Calculations with CHGNet 0.3.0 in the chgnet package were used to determine the pressure for which SiO2 (P6_222) reaches a lattice parameter a of 5.0221 Å, within 0.0050 Å. The available runs are restricted to 0, 2, 4 and 6 GPa, and intermediate settings were not computed.

The first run, at 0 GPa, gives 5.1225 Å. So far the result is too high. Because pressure usually shortens the lattice parameters, the search continued with 4 GPa and obtained 5.0584 Å.

The last two runs, joined by a straight line, suggest roughly 6.3 GPa, and the nearest setting we could use, 6 GPa, yields 5.0247 Å. With this the target of 5.0221 Å is met within the tolerance, and the search is complete.